Target: a lattice parameter a of 3.3121 Å for AlCuO2 (R-3m), within 0.0200 Å. The share of Al replaced by In is varied, and each run is calculated with PET-OMAD-S in UPET 0.3.1. Calculations are available only at 0, 33.3, 66.7 and 100 %.

A first run at 66.7 % gives 3.1537 Å. The value is too low. With a single run the direction is unclear, so a second run is made at 100 %. It gives 3.3080 Å. This lies within the tolerance, and the search is complete.